Here the target is a lattice parameter a of 2.6082 Å for Co4PdPt3 (Pmmm), within 0.0020 Å, and the quantity we vary is the pressure. Calculations are done with PBEsol in VASP. Keep in mind that calculations are available only at 0, 4, 8, 12 and 16 GPa, so the answer has to be one of these settings.

We start at 0 GPa and obtain 2.6484 Å. So far the result is too high. Recall that pressure usually shortens the lattice parameters. Following that, we try 4 GPa next and obtain 2.6355 Å. Fitting a straight line to the last two results suggests 12.5 GPa. Rounding to the nearest available setting, we run 12 GPa and get 2.6126 Å. We moved in the right direction but fell short, so the next run is at 16 GPa, further on. It gives 2.6025 Å. We have run out of settings. The results for 12 GPa and 16 GPa, two neighbours in the list, bracket the target of 2.6082 Å, but each misses it by more than the tolerance allows. The nearer one is 12 GPa with 2.6126 Å. Linear interpolation between the two suggests a value of about 13.7 GPa would hit the target.